Calculations with rev-vdW-DF2 in Quantum ESPRESSO 7.5 are used to find the biaxial strain in the (001) plane at which the effective hole mass of Ge4Se3S (Pm) comes to 0.34 mₑ, allowing a deviation of 0.01 mₑ. Calculations can be performed only at the following settings: -2.4, -1.6, -0.8 and 0 %.

The search begins at −2.4 %, where the value obtained is 0.27 mₑ. The next run uses −1.6 % and gives 0.34 mₑ. It was chosen because the first run, at a setting at one end of the range, had given a value that was too low, which left only settings on one side. The result is thus close enough to the target, and the search is complete after two runs.